Search over share of Mg replaced by Cu for a wanted mean nearest-neighbour distance of Mg3ZnO4 (Pmmm)

What share of Mg replaced by Cu brings the mean nearest-neighbour distance of Mg3ZnO4 (Pmmm) to 2.0670 Å, within 0.0010 Å? This was settled by calculations with LDA, using CP2K 2026.2. The answer has to be looked for among 0, 33.3, 66.7 and 100 %, since runs are possible at these settings only.

The search was started at 33.3 %, where 2.0818 Å was obtained. Too high a value was obtained, and one run does not show which way to go. A second run at 100 % gave 2.0674 Å. The target of 2.0670 Å is met within the tolerance, so no further runs were needed.